**Tuning the mean nearest-neighbour distance of BaSrZr2O6 (Pmm2) by strain along [010] under uniaxial stress**

The question for this entry: at which strain along [010] under uniaxial stress does the mean nearest-neighbour distance of BaSrZr2O6 (Pmm2) reach 2.2086 Å, within 0.0007 Å? We answer it with PBEsol calculations in VASP 6.6.1. Calculations can be done at -1.5, -1, -0.5 and 0 %, and at no other setting.

Our first setting is 0 %. It gives 2.2118 Å. The current result is too high. It helps to recall that stretching a crystal usually moves its atoms apart. Following that, we moved to -0.5 %, with a result of 2.2082 Å. That is within the tolerance, so the search ends here.